At which share of Zn replaced by Hg does the lattice parameter a of ZnSe (wurtzite) reach 4.13 Å, within 0.01 Å? Calculations with Stillinger-Weber in LAMMPS 22 Jul 2025 answer this. Runs are possible only at the following settings: 0, 25, 50, 75 and 100 %.

The first run, at 75 %, gives 4.21 Å. Too high. With one run the direction is unknown, so a second run is made at 50 %: 4.14 Å. The result is within the tolerance, and the search stops.